Which of 16 crystals of space group P4/mmm that contain tellurium has a Young's modulus of 49.4 GPa, to within 2.0 GPa? To answer this, the Young's modulus is calculated for one candidate at a time, with PBEsol in VASP.

For each candidate, the mean nearest-neighbour distance is already known from previous calculations. These values are collected below.

| candidate | mean nearest-neighbour distance (Å) |
|---|---|
| Pb2TeSe | 3.1418 |
| Li2InPTe | 2.5877 |
| BaPbTe2 | 3.3561 |
| Cd3SnTe4 | 2.9907 |
| Li5GaTeN2 | 2.0961 |
| Sn4Te3Se | 3.0609 |
| CaPbTe2 | 3.1903 |
| BaSrTe2 | 3.3968 |
| Sr2TeSe | 3.2124 |
| HgGeTeS | 2.8326 |
| Ge4TeSe2S | 2.7208 |
| SrPbTe2 | 3.2649 |
| MgHgTe2 | 2.9815 |
| La2PTe | 3.0939 |
| SrZrTeO2 | 2.4528 |
| HfTeF2 | 2.2231 |

For crystals of space group P4/mmm that contain tellurium, previous results indicate that the Young's modulus is mostly lower where the mean nearest-neighbour distance is larger. The search makes use of this when choosing the next crystal.

First, Sr2TeSe is calculated, giving 61.5 GPa.

That is too high, so the next candidate is a crystal with a larger mean nearest-neighbour distance: BaSrTe2, whose mean nearest-neighbour distance is 3.3968 Å. It gives 48.9 GPa.

The result fits the target, so this is the crystal in question. In all, two runs were made.